# Biaxial strain in the (001) plane as a handle on the in-plane stress of Al2CuRh (P4/mmm)

For Al2CuRh (P4/mmm), the task is to tune the biaxial strain in the (001) plane until the in-plane stress is −4.0 GPa to within 0.4 GPa. The calculations were done with PBEsol in VASP. Only -2, -1, +1 and +2 % are available as settings for the runs, so intermediate values can't be checked directly.

At +1 %, the first calculation comes out at 1.7 GPa. The current value is too high, and more stretching needs more tensile stress. That makes −2 % the sensible next step. It gave −3.9 GPa. That's within the tolerance, so the search is done.